**Tuning of the mean nearest-neighbour distance of CdP2 (Pna2_1) by biaxial strain in the (001) plane**

For CdP2 (Pna2_1), the biaxial strain in the (001) plane giving a mean nearest-neighbour distance of 2.308 Å within 0.002 Å is located with r2SCAN calculations in the unnamed plane-wave code. Calculations can be carried out only at -2.4, -1.2, 0, +1.2 and +2.4 %.

Starting at −2.4 %, the result is 2.281 Å.

It is known that stretching a crystal usually moves its atoms apart. With the current value too low, 0 % was therefore chosen next, and 2.299 Å was obtained.

Linear estimation from the last two runs gives about +1.2 %. The run is made at +1.2 %, the closest available, with the result 2.309 Å.

This is within the tolerance, and the search ends.

A complete list of the runs, in chronological order, is given below.

```
strain (%)  mean nearest-neighbour distance (Å)
−2.4                                      2.281
0                                         2.299
1.2                                       2.309
```